At which share of Ga replaced by Zn does the lattice parameter b of AlGa3PN3 (Cm) reach 3.24 Å, give or take 0.01 Å? Calculations with r2SCAN+D4 in the unnamed code can answer that. Results can be obtained for 0, 5.56, 8.33 and 16.67 % and nothing in between.

The first run, at 5.56 %, gives 3.27 Å. That is too high, and a single run does not show which way to go, so the next run is at 0 %. It gives 3.32 Å. The linear estimate from the last two runs is about 8.9 %. The nearest setting to that is 8.33 %, and the run there gives 3.24 Å. This is close enough to the target of 3.24 Å, and the search stops.